**Tuning the mean nearest-neighbour distance of Mg2CdFeO4 (P4/mmm) through the pressure**

Using VASP 6.6.1 at the PBEsol level, I search for the pressure that brings the mean nearest-neighbour distance of Mg2CdFeO4 (P4/mmm) to 2.0918 Å, with a tolerance of 0.0020 Å. For this question I was limited to 0, 2.5, 5, 7.5 and 10 GPa.

At 0 GPa, the first calculation yields 2.1140 Å. At this point my result was too high. It is known that pressure usually brings the atoms closer together, so the next setting I chose was 5 GPa, and it yielded 2.0911 Å. This is close enough to 2.0918 Å to meet the tolerance, and I stopped there.